## The mean nearest-neighbour distance of Ag (fcc) as a function of pressure, with a search for a target value

Using PBEsol in GPAW 26.7.0, I searched for the pressure that gives Ag (fcc) a mean nearest-neighbour distance of 2.8253 Å, within 0.0030 Å. The available settings are 0, 3, 6 and 9 GPa, and I have no runs between them.

The run at 0 GPa comes first and gives 2.8655 Å.

So far the result is too high, and pressure usually brings the atoms closer together. I therefore tried 6 GPa next and got 2.8238 Å.

This result is within the tolerance, which ends the search after two runs.

Interpolating between the runs, I estimate that exactly 2.8253 Å lies at about 5.78 GPa.